Aim of this experiment: find the share of S replaced by Se that brings the lattice parameter c of ZnS (wurtzite) to 6.4140 Å (tolerance 0.0200 Å). Method: r2SCAN+D3(BJ), as implemented in the unnamed code. In this protocol, the allowed settings are fixed to 0, 16.7, 50, 83.3 and 100 %. Intermediate settings cannot be run.

At 50 %, the first calculation gives 6.3732 Å.

That is too low. With one run we cannot tell which way to go, so a second run is made at 83.3 %. It gives 6.4821 Å.

No available setting meets the tolerance. The target of 6.4140 Å falls between the results for the neighbouring settings 50 % and 83.3 %, yet both miss it by too much. Closest is 50 %, which gave 6.3732 Å. Interpolating linearly between the two results, the target would be reached at about 62 %.